This section searches 11 crystals of three elements for one whose transverse speed of sound is 2.511 km/s, within 0.100 km/s. Each candidate is calculated in turn with r2SCAN in the unnamed plane-wave code.

Earlier calculations give the following mean nearest-neighbour distance for each of the candidates.

\begin{tabular}{lr}
\hline
candidate & mean nearest-neighbour distance (Å) \\
\hline
IrWGe2 (Heusler) & 2.665 \\
LiCo2Si (Heusler) & 2.342 \\
Sr4Te3S (Pm-3m) & 3.283 \\
OsTeSe (Pmn2\_1) & 2.524 \\
Mg2SnO4 (Pbam) & 2.029 \\
TaWGe4 (P4/mmm) & 2.715 \\
Ta2NbN3 (R32) & 2.221 \\
Al6SbAs5 (P3m1) & 2.472 \\
GaInN2 (P3m1) & 1.994 \\
Cu2BrCl (P-4m2) & 2.352 \\
ThOs2Ge2 (I4/mmm) & 2.624 \\
\hline
\end{tabular}

Since earlier results for crystals of three elements show that those with a larger mean nearest-neighbour distance mostly have a lower transverse speed of sound, the mean nearest-neighbour distance of each candidate offered a guide to where its transverse speed of sound would lie. The search starts with Al6SbAs5, which gives a transverse speed of sound of 3.331 km/s. The result lies above the target. The next candidate therefore has a larger mean nearest-neighbour distance: IrWGe2, at 2.665 Å, which gives 2.009 km/s. The last two results, joined by a straight line, point to a mean nearest-neighbour distance of about 2.592 Å. Running ThOs2Ge2 (2.624 Å), the nearest remaining, gives 2.471 km/s. With this, the search has found the crystal it was looking for after three runs.